The runs below search for the share of O replaced by S that gives HfSnO4 (P-42_1m) a volume per atom of 12.99 Å³, allowing 0.50 Å³ either way. They were done with SevenNet-l3i5 in SevenNet. Within this data set, results can only be looked up at 0, 25, 62.5, 75 and 100 %.

A first run is made at 75 %. It gives 21.35 Å³. This is too high. With one run it is not yet clear which way to go, so a second run is made at 100 %. It gives 23.32 Å³. The direction was wrong, so the next setting is 62.5 %, on the opposite side. The result is 19.12 Å³. Following a straight line through the two most recent runs, the target would be met at roughly 8 %. At 0 %, the nearest setting, the result is 12.69 Å³. The result is within the tolerance, so the search stops here.